This section looks for one among 11 films with (100) faces with an ionisation energy of 7.158 eV, within 0.100 eV. Candidates are calculated one at a time with PBEsol in VASP 6.6.1. The table below lists the band gap of each candidate. These values come from earlier calculations.

| candidate | crystal structure | film | band gap (eV) |
|---|---|---|---|
| Al3AsP2(100) | Imm2 | 3.9 Å | 2.09 |
| Cs2SnBrCl5(100) | I4mm | 11.1 Å | 2.40 |
| MgCd4Se4S(100) | Imm2 | 8.5 Å | 1.54 |
| MgZn3O4(100) | Imm2 | 8.6 Å | 1.25 |
| MgTaNbO6(100) | P-42_1m | 7.1 Å | 2.77 |
| CdHgS2(100) | Pmn2_1 | 6.2 Å | 1.66 |
| Si2Sn(100) | I4_1/amd | 6.1 Å, H-capped | 0.81 |
| MgZn2O3(100) | C2 | 4.8 Å | 1.88 |
| CuSbS2(100) | Pnma | 15.0 Å | 0.22 |
| CdSO4(100) | Pmn2_1 | 16.3 Å | 2.95 |
| HfSnS4(100) | P2_1 | 18.6 Å | 0.62 |

Earlier work on films with (100) faces gives a rule. A larger band gap mostly means a higher ionisation energy. The search follows this rule. MgTaNbO6(100) is the first candidate. Its ionisation energy is 7.938 eV. Since this is too high, Al3AsP2(100) is chosen next. Its band gap, 2.09 eV, is smaller. It gives 5.904 eV. A linear estimate from the last two results places the target near a band gap of 2.51 eV. The closest remaining candidate is Cs2SnBrCl5(100) (2.40 eV). It gives 6.991 eV. The search ended without a match. From the results so far and the search rule, the wanted crystal should have a band gap between 2.40 eV and 2.77 eV. None of the untried candidates lies in that range. The closest result was that of Cs2SnBrCl5(100), with 6.991 eV.